The question is at which strain along [1-100] under uniaxial stress the volume per atom of SiC (P3m1) reaches 10.320 Å³, within 0.010 Å³. Calculations with r2SCAN in VASP answer it. Calculations are available only at 0, +1.2, +2.4 and +3.6 %.

The initial run at +1.2 % yields 10.415 Å³. It is known that stretching a crystal usually gives it more volume. As the current value is too high, the next run uses 0 % and gives 10.324 Å³. This is close enough to the target, and two runs suffice.